## A crystal with a prescribed longitudinal speed of sound from among crystals of the Cu3Au type

Among 15 crystals of the Cu3Au type, I looked for one with a longitudinal speed of sound of 4.4 km/s within 0.2 km/s, calculating the longitudinal speed of sound with MACE-MPA-0 in MACE for one candidate at a time.

The mean nearest-neighbour distance of every candidate is known from earlier calculations and is given in the following table.

| candidate | mean nearest-neighbour distance (Å) |
|---|---|
| Zn3Au | 2.79 |
| AgMo3 | 2.82 |
| GaIr3 | 2.74 |
| Co3Tc | 2.54 |
| InIr3 | 2.82 |
| NaPb3 | 3.48 |
| NaBi3 | 3.51 |
| NbCo3 | 2.58 |
| YZr3 | 3.28 |
| AgPb3 | 3.42 |
| VRh3 | 2.70 |
| Ru3W | 2.74 |
| AuRh3 | 2.77 |
| La3Sn | 3.57 |
| La3In | 3.59 |

Among crystals of the Cu3Au type, a larger mean nearest-neighbour distance has in earlier calculations mostly gone together with a lower longitudinal speed of sound, and I relied on this to choose the next candidate. The first candidate was Ru3W, for which I obtained a longitudinal speed of sound of 6.4 km/s. Since the result is above the target, the next candidate was YZr3, with a larger mean nearest-neighbour distance of 3.28 Å. This gave 4.4 km/s. With this result inside the tolerance, I identified this crystal as the one sought.